# Finding the biaxial strain in the (0001) plane that gives ZrHfTiN3 (P-6m2) a chosen density

We want to find the biaxial strain in the (0001) plane at which the density of ZrHfTiN3 (P-6m2) reaches 9.276 g/cm³, within 0.010 g/cm³. To answer this, we run PET-OMAD-S calculations in UPET 0.3.1. Keep in mind that runs are possible at -1, -0.5, 0, +0.5 and +1 % and at no other settings.

At 0 %, the first calculation yields 9.207 g/cm³. We know that stretching a crystal usually lowers its density. With the current value too low, this points to −1 % as the next setting, and the run there gives 9.347 g/cm³. By a linear estimate through the last two runs, the target lies near −0.49 %. The run at −0.5 %, the nearest available setting, gives 9.277 g/cm³. With this, the target of 9.276 g/cm³ is met within the tolerance, and we stop.

Let us collect the runs from this section in one table, keeping the order in which they were done.

| strain (%) | density (g/cm³) |
|---|---|
| 0 | 9.207 |
| −1 | 9.347 |
| −0.5 | 9.277 |